# Adjusting biaxial strain in the (001) plane to set the volume per atom of CaS (rock salt)

This search determines the biaxial strain in the (001) plane that brings the volume per atom of CaS (rock salt) to 23.22 Å³, within 0.06 Å³. Calculations use PBE+D3(BJ) and are performed in GPAW. Runs are available only at the following settings: 0, +0.8, +1.6 and +2.4 %.

The first run is made at 0 % and gives 22.43 Å³.

The current result is too low. It is known that stretching a crystal usually gives it more volume. Accordingly, +1.6 % is chosen next. Result: 23.04 Å³.

From a linear estimate the target lies at about +2.07 %. At +2.4 %, the nearest available setting, the value is 23.35 Å³.

The search ends without a setting that satisfies the tolerance. Adjacent settings +1.6 % and +2.4 % bracket the target of 23.22 Å³, but both miss it by more than the tolerance. +2.4 % comes closest, with 23.35 Å³. By linear interpolation, the target would be reached at about +2.06 %.